### The biaxial strain in the (11-20) plane at which Zn7CdTe2S6 (P3m1) reaches the wanted density

Our aim was to tune the biaxial strain in the (11-20) plane until the density of Zn7CdTe2S6 (P3m1) came within 0.01 g/cm³ of 4.76 g/cm³. All runs were done in UPET 0.3.1 with PET-OMAD-S. The calculations could be done at 0, +0.5, +1 and +1.5 % only.

We started at 0 % and got 4.81 g/cm³. Since stretching a crystal usually lowers its density and our value was too high, it made sense to try +0.5 % next. That run gave 4.78 g/cm³. A straight line through the last two runs reaches the target at about +0.83 %. The nearest setting we can use is +1 %, and it gives 4.75 g/cm³. We stopped here, since this result is within the tolerance. In total the search took three runs.